We sought the share of Sc replaced by Al at which the mean nearest-neighbour distance of YSc4N5 (Immm) reaches 2.09 Å, within 0.01 Å, using SevenNet-l3i5+D3(BJ) calculations in SevenNet 0.13.0. Runs can be carried out only at 0, 25, 50, 75 and 100 %, with no intermediate settings.

At 100 %, the initial run returns 2.01 Å. With the first run placed at one end of the range of settings and its result too low, all remaining candidates lie on a single side. Among them, 50 % comes next, and it gives 2.12 Å. The linear estimate based on the last two runs is about 64 %, and the closest setting that can be used, 75 %, gives 2.07 Å. No available setting reproduces 2.09 Å within the tolerance. The results for the neighbouring settings 50 % and 75 % enclose the target, and the one for 75 %, 2.07 Å, comes closest. Interpolating linearly between them places the target at about 65 %.